# Solution: choosing the share of In replaced by Al that gives In3Ni2 (P-3m1) its wanted density

Using PBE in the unnamed plane-wave code, runs at several settings of share of In replaced by Al are made until the density of In3Ni2 (P-3m1) lies within 0.200 g/cm³ of 4.766 g/cm³. The setting must be one of 0, 22.2, 55.6, 77.8 and 100 %, as no other runs are possible.

A first calculation at 77.8 % yields 5.758 g/cm³. Too high so far. A second run at 100 %, needed to see the direction, gives 4.743 g/cm³. Since this lies within the tolerance of the target value, no further runs are needed.